A target Debye temperature among crystals that contain hafnium

Task: among 12 crystals that contain hafnium, find one whose Debye temperature is 617 K, within 10 K. Candidates are computed one after another. We use PET-OMat-S in UPET. Each candidate's volume per atom was calculated before. The values are listed here.

| candidate | volume per atom (Å³) |
|---|---|
| HfTaNb2N4 (Pmm2) | 11.0 |
| HfAl2 (cubic Laves) | 17.3 |
| HfV3O8 (Pmmm) | 11.0 |
| SrHfSb2 (R-3m) | 30.2 |
| Zr3HfC4 (Pm-3m) | 12.9 |
| HfGeO4 (Pmn2_1) | 11.2 |
| HfRu (CsCl type) | 17.0 |
| HfV5N6 (P-6m2) | 9.1 |
| Hf4TiCrN6 (Cmmm) | 11.0 |
| Hf3Si3N8 (R-3m) | 11.0 |
| Zr2HfC (P6_3/mmc) | 18.5 |
| ZrHfAl2Pd2 (P-62m) | 17.8 |

For crystals that contain hafnium, volumes per atom and Debye temperatures mostly move in opposite directions in earlier results. So a larger volume per atom points to a lower Debye temperature. The choice follows this rule. The first candidate is HfRu. Its Debye temperature comes out as 347 K. This is too low. So a crystal with a smaller volume per atom comes next. That is HfV5N6, with a volume per atom of 9.1 Å³. It gives 706 K. The value is too high. We choose Zr3HfC4, whose volume per atom is larger, at 12.9 Å³. It returns 624 K. This crystal is the one we were looking for. The search ends.